At which strain along [110] under uniaxial stress does BaF2 (fluorite) have a minimum direct gap of 6.82 eV? Tolerance 0.01 eV. Runs use PBEsol in FLEUR. Settings are limited to -1.5, 0, +1.5 and +3 %. Other values cannot be run.

Started at 0 %. Result: 6.87 eV. Value too high so far. Direction unknown, so tried −1.5 %. Got 6.88 eV.

Last step made it worse. Reversed to +1.5 %. Value: 6.82 eV. This is within the tolerance of the target. The search ends.